Finding the biaxial strain in the (001) plane that gives YIr2 (cubic Laves) a target volume per atom

I look for the biaxial strain in the (001) plane at which the volume per atom of YIr2 (cubic Laves) comes to 17.45 Å³, within 0.02 Å³, using PBEsol in VASP. I could only run the calculations at -1, -0.5, 0, +0.5 and +1 %.

At 0 %, the first result is 17.54 Å³.

So far the result is too high, and stretching a crystal usually gives it more volume. I therefore tried -0.5 % next and got 17.46 Å³.

This falls within the tolerance, so I ended the search.